### Search for the biaxial strain in the (001) plane at which Cu4SeSO2 (P2) reaches a target volume per atom

For Cu4SeSO2 (P2), the biaxial strain in the (001) plane is varied until the volume per atom comes within 0.02 Å³ of 14.47 Å³, with each setting calculated in UPET 0.3.1 at the PET-OMat-S level. The available settings are limited to -2.25, -1.5, -0.75 and 0 %, and no runs are possible at other values.

The first run is made at 0 % and gives 14.77 Å³. The next setting is -1.5 %, since the value so far is too high and stretching a crystal usually gives it more volume. The run with -1.5 % returns 14.47 Å³. With this result inside the tolerance, the search is complete after two runs.